## Finding the pressure that gives BaSrZrTiO6 (Pmmm) its target change in volume per atom

This memo tracks a search: for BaSrZrTiO6 (Pmmm), what pressure brings the change in volume per atom to -3.953 % within 0.200 %? Each run uses PBE in VASP. For this study, runs are limited to 2, 4, 6 and 8 GPa, with nothing in between.

First up is 2 GPa, giving -1.231 %. Too high at the very first setting, which was already at the edge of the range. So the search can only continue on one side, and 6 GPa is the next stop. It returns -3.470 %. Still short of the target after a step in the right direction, we continue to 8 GPa, which gives -4.495 %. The search ends without a match. 6 GPa and 8 GPa are neighbouring settings whose results bracket -3.953 %, yet both miss the tolerance. Best available: 6 GPa, with -3.470 %. Interpolating linearly between them gives about 6.9 GPa.